Which of the crystals that contain silicon has the wanted band gap

The task is to find a crystal with a band gap of 2.9 eV, within 0.3 eV, among 8 crystals that contain silicon. Calculations run one by one with r2SCAN+D3(BJ) in GPAW. The input structures had been relaxed with HSE06 first. Known mean atomic mass of each candidate:

```
candidate                  mean atomic mass (u)
SiO2 (C2/m)                               20.03
CdCuAgSiTe4 (I-4)                        102.79
SiO2 (fluorite)                           20.03
SiO2 (I4_1/amd)                           20.03
Cu2HgSiS4 (I-42m)                         60.50
Ca2SiGeO6 (Fm-3m)                         27.69
SiO2 (rutile)                             20.03
CaSiO3 (cubic perovskite)                 23.23
```

Known trend for crystals that contain silicon: as mean atomic mass rises, band gap mostly falls. The choice of candidates follows this.

Starting candidate: Cu2HgSiS4, with 0.8 eV. The result is below the target. CaSiO3 has a lower mean atomic mass (23.23 u) and is tried next. It gives 5.0 eV. Too high. So the next pick has a higher mean atomic mass. Ca2SiGeO6, with 27.69 u, gives 3.0 eV. This is the crystal the search was for. The search ends.